The task is to find, among 11 crystals of three elements, a crystal with a refractive index of 1.7, give or take 0.1. We compute the candidates one by one with PBEsol in Quantum ESPRESSO 7.5. Here is the band gap of each candidate, taken from earlier calculations.

| candidate | structure | band gap (eV) |
|---|---|---|
| CaSi6N8 | Imm2 | 3.11 |
| Sc2AlN3 | I-4m2 | 2.03 |
| K2TiCl6 | Fm-3m | 2.04 |
| Ca4Cl5F3 | P-43m | 5.12 |
| MgZn2S3 | P3m1 | 2.26 |
| CaSnO3 | R-3 | 3.08 |
| K2TeCl6 | Fm-3m | 2.36 |
| MgZn5Se6 | P3m1 | 1.32 |
| MgSiN2 | R-3m | 4.26 |
| Al4AsP3 | P-4m2 | 1.25 |
| Na4H3Cl | Pm-3m | 3.23 |

Earlier results for crystals of three elements show that a larger band gap mostly goes with a lower refractive index. This guides the choice.

The search begins with MgZn2S3. The result is 2.3.

Above target. MgSiN2 has a larger band gap, 4.26 eV, and gives 2.3.

The value is above the target. We move to a larger band gap and try Ca4Cl5F3 (5.12 eV), which gives 1.7.

This is the crystal we wanted. We stop here.